Which value of the biaxial strain in the (110) plane gives Al2Cu (I4/mcm) the wanted electron mean free path at 300 K

At which biaxial strain in the (110) plane does the electron mean free path at 300 K of Al2Cu (I4/mcm) come to 14.05 nm, within 0.10 nm? We answered this with PBEsol calculations in the unnamed plane-wave code. Only 0, +1, +2 and +3 % are available as settings for the runs.

We started at 0 %. This gives 16.32 nm. Since the first run used an extreme setting and came out too high, the search could only continue in one direction. +2 % was next and gave 14.97 nm. A straight line through the last two runs points to about +3.4 %. The run at +3 %, the nearest setting, gives 14.01 nm. The target was 14.05 nm, and this result is within the tolerance. The search ended after three runs.

The table summarizes the runs described above in chronological order.

```
strain (%)	electron mean free path at 300 K (nm)
0	16.32
2	14.97
3	14.01
```